The question here is at which strain along [1-100] under uniaxial stress the minimum direct gap of GaInS2 (P-6m2) reaches 1.18 eV, within 0.01 eV. We answer it with PBE+D3(BJ) calculations in GPAW. We can run the calculation at -2.25, -1.5, -0.75 and 0 %, and at no other setting.

At −0.75 %, the first calculation gives 1.09 eV. Too low so far. We need a second point to see the trend, and a run at −1.5 % gives 1.13 eV. Following a straight line through the last two runs leads to roughly −2.44 %. The closest available setting, −2.25 %, yields 1.17 eV. This meets the target of 1.18 eV within the tolerance, so no further runs are needed.